Which of the crystals of space group Amm2 has the wanted mean nearest-neighbour distance

The question was which of 11 crystals of space group Amm2 reaches a mean nearest-neighbour distance of 2.01 Å within 0.03 Å, and we answered it by calculating one candidate at a time with r2SCAN in VASP 6.6.1.

The table gives the known mean atomic mass of every candidate.

```
candidate	mean atomic mass (u)
MgZn3O4	35.6
Hf2Ta3N5	97.0
ZrNbIr2	142.1
KScZr2O6	36.2
Pd4Pt2Si3	100.0
CaZn3O4	37.5
TaNb2N3	68.1
SrLaAuSi3	84.6
Al3NiCuPt	66.4
TaNbVCN2	60.8
AlB3N4	14.4
```

Earlier results for crystals of space group Amm2 show that those with a higher mean atomic mass mostly have a larger mean nearest-neighbour distance, which guides the choice among these candidates. A first calculation for MgZn3O4 yields a mean nearest-neighbour distance of 1.94 Å. This is too low, so we turned to a crystal with a higher mean atomic mass: CaZn3O4, whose mean atomic mass is 37.5 u, gives 2.00 Å. This lies within the tolerance around the target of 2.01 Å, so this crystal is the one sought, found after two runs.